### Searching over the thickness of a film with (110) faces for a target band gap in Na2Se (antifluorite)

The task is to find the thickness of a film with (110) faces at which Na2Se (antifluorite) has a band gap of 1.96 eV, allowing a deviation of 0.02 eV. To do so, we perform calculations with PBE in SIESTA. The calculations can be carried out only at the following settings: 4.8, 9.7, 14.5 and 19.4 Å.

To begin with, we try 9.7 Å, and the result is 2.11 eV. We are above the target, and from one result we cannot yet tell the direction. We therefore calculate at 4.8 Å as well, with the result 2.37 eV. Since the last step took us further from the target, we try 14.5 Å, on the opposite side. The result is 2.00 eV. The direction was correct, but the target has not yet been reached. Continuing to 19.4 Å, we obtain 1.96 eV. This lies within the tolerance, and we stop the search at this point.